To find the share of K replaced by Li at which K (bcc) has a density of states near the Fermi level of 0.495 states/eV per atom (within 0.010 states/eV per atom), I ran WC calculations in FLEUR MaX-R8.1. These runs start from structures that had already been relaxed with PBEsol. Only 0, 25, 50, 75 and 100 % are available as settings for the runs.

I started at 75 %, which gives 0.579 states/eV per atom.

Too high, and one result says nothing about the direction. The next run, at 50 %, gives 0.631 states/eV per atom.

Since the result moved the wrong way, the search turns around to 100 %. The value there is 0.492 states/eV per atom.

That result is within the tolerance of the target, which ends the search.

The runs, interpolated, place exactly 0.495 states/eV per atom at around 99.1 %.

Below is each run in turn, in the same order as in the text above.

\begin{tabular}{lr}
\hline
share replaced (\%) & DOS within 0.4 eV of the Fermi level (states/eV per atom) \\
\hline
75 & 0.579 \\
50 & 0.631 \\
100 & 0.492 \\
\hline
\end{tabular}